### Finding the strain along [001] under uniaxial stress that gives PtS (P4_2/mmc) a prescribed minimum direct gap

At what strain along [001] under uniaxial stress does the minimum direct gap of PtS (P4_2/mmc) come to 0.655 eV? A result within 0.007 eV is accepted, and each run is made with PBEsol in Quantum ESPRESSO. The settings at which a calculation may be performed are restricted to -2.25, -1.5, -0.75 and 0 %.

The search is begun at 0 %, where 0.521 eV is found.

The first run was made at the extreme setting, and the value obtained is too low. Only settings on one side remain, so -1.5 % is taken next. It gives 0.616 eV.

A straight-line estimate from the last two runs gives approximately -2.12 %. The nearest possible setting, -2.25 %, is taken, and a value of 0.659 eV results.

The result agrees with the target within the tolerance, so the search is stopped after three runs.